Runs with PBE+D3(BJ) in SIESTA search for the strain along [001] under uniaxial stress that brings the volume per atom of Mg7PbTe2Se6 (Amm2) to 29.619 Å³, within 0.010 Å³. The available settings are -2.4, -1.2, 0, +1.2 and +2.4 %, and nothing in between can be run.

Starting at 0 % yields 29.654 Å³. Current value: too high. It is known that stretching a crystal usually gives it more volume. Accordingly, -1.2 % comes next and gives 29.612 Å³. Close enough to 29.619 Å³. The search stops after two runs. Exactly 29.619 Å³ lies at about -1.00 %, interpolating between runs.